# A search of crystals that contain tungsten for a specified formation energy

Which of 12 crystals that contain tungsten has a formation energy of -1.778 eV/atom, within 0.100 eV/atom? We calculated the formation energy with PBEsol in VASP, one candidate at a time.

The mean nearest-neighbour distance of each candidate, known from earlier calculations, is listed in the following table.

```
candidate   structure  mean nearest-neighbour distance (Å)
HfW            P4/mmm                                2.783
W4Mo3N7          P3m1                                2.163
Hf2TiWO8         Cmm2                                1.998
W3O             P-31c                                2.189
ReWS6            P4/m                                2.214
WSe3           P4/ncc                                2.347
Zn5CdW2N8          P1                                1.942
Mg6WSeO12         R-3                                1.909
Co4WMo          P-6m2                                2.420
ReW3O12        P4/mmm                                1.890
CrWMoO9          P2/m                                1.846
BaSr2TiWO8        R3m                                1.953
```

The choice of candidates was guided by earlier results for crystals that contain tungsten, in which a larger mean nearest-neighbour distance mostly goes with a higher formation energy.

We began with W3O, for which the formation energy is -0.097 eV/atom.

As the result exceeds the target, we turned to a crystal with a smaller mean nearest-neighbour distance, namely CrWMoO9 (1.846 Å), which yields -1.804 eV/atom.

As this value matches the target within the tolerance, the search ends with this crystal, after two runs in total.